We are given 11 crystals that contain barium and need one with a density of states near the Fermi level of 0.39 states/eV per atom, to within 0.02 states/eV per atom. Candidates are calculated one by one using r2SCAN in VASP. From earlier calculations we already have the mean nearest-neighbour distance for every candidate:

```
candidate	mean nearest-neighbour distance (Å)
Ba2FePbO6 (Fm-3m)	2.1538
BaNa2IN (P4/mmm)	2.7414
BaSn2AsP (P4mm)	2.7989
Ba3N (P6_3/mcm)	2.7206
BaTaSe2 (P-6m2)	2.7698
BaMg2Pb (P4/mmm)	3.3394
BaPd2As2 (I4/mmm)	2.7529
Ba3Cu (Cmmm)	3.2103
Ba2NbSnO6 (P4/mmm)	2.2183
BaZnGeSb2 (P-6m2)	2.8821
BaCaPd4As4 (I4/mmm)	2.7193
```

Since earlier results for crystals that contain barium show that a larger mean nearest-neighbour distance mostly comes with a higher density of states near the Fermi level, the mean nearest-neighbour distance serves as a guide.

A first calculation on Ba3N returns 0.70 states/eV per atom.

To bring the value down, Ba2NbSnO6 is calculated (mean nearest-neighbour distance 2.2183 Å, smaller): 0.38 states/eV per atom.

Here we have found the crystal in question, and no further run is needed.